Runs with PBEsol in FLEUR are used to find the pressure at which Sc2PBr (P4/mmm) has a Fermi velocity of 2.990 ×10⁵ m/s, to within 0.010 ×10⁵ m/s. Calculations are available only at the following settings: 0, 4, 8 and 12 GPa.

The first run, at 0 GPa, gives 2.728 ×10⁵ m/s. With the first value too low at an end of the available range, all remaining settings lie on one side of it. Next comes 4 GPa, at which the result is 2.830 ×10⁵ m/s. On a straight line through the two latest runs, the target falls at about 10.3 GPa. At 12 GPa, the nearest setting, the value is 2.991 ×10⁵ m/s. This is within the tolerance, and the search ends after three runs.